Determination of the pressure at which ScTaO4 (P-4m2) attains a target lattice parameter c

The aim was to find the pressure for which the lattice parameter c of ScTaO4 (P-4m2) equals 5.056 Å to within 0.004 Å. To this end, LDA calculations were run with VASP 6.6.1. The accessible settings are restricted to 0, 2, 4 and 8 GPa, and no runs are possible at any other value.

The first run, at 0 GPa, gave 5.078 Å. A value that is too high has been obtained up to this point. Since pressure usually shortens the lattice parameters, the setting 4 GPa is selected next, and the result is 5.033 Å. The last two results, joined by a straight line, place the target at about 2.0 GPa. At 2 GPa, the nearest setting available, 5.055 Å was obtained. The target of 5.056 Å is thus met within the tolerance, and the search is ended after three runs.